The aim is to find the biaxial strain in the (001) plane at which Si5SnC2 (Cm) reaches a volume per atom of 17.16 Å³, to within 0.04 Å³. We use GFN1-xTB calculations, run in tblite 0.8.0. The workflow supports runs at -1.5, 0, +1.5 and +3 % and at no other settings.

The starting point is +1.5 %, with a result of 17.39 Å³. The value so far is too high. Since stretching a crystal usually gives it more volume, the next setting to try is 0 %, which gave 17.14 Å³. That is within the tolerance, so the search stops here.